We want the band gap of CdIn2Te4 (I-4) to come to 0.77 eV, give or take 0.01 eV, and we look for the uniaxial strain along x that does this. Each run is a PBEsol calculation in the unnamed code. Only -3, -2.25, -1.5, -0.75 and 0 % can be chosen as settings for a run.

We begin with -0.75 %, which gives 0.79 eV. That is too high, and from a single run we cannot tell which way to go. A second run at -2.25 % gives 0.74 eV. The linear estimate from the two latest results is about -1.35 %. The closest setting to that is -1.5 %, which gives 0.77 eV. That is within the tolerance, and the search ends here.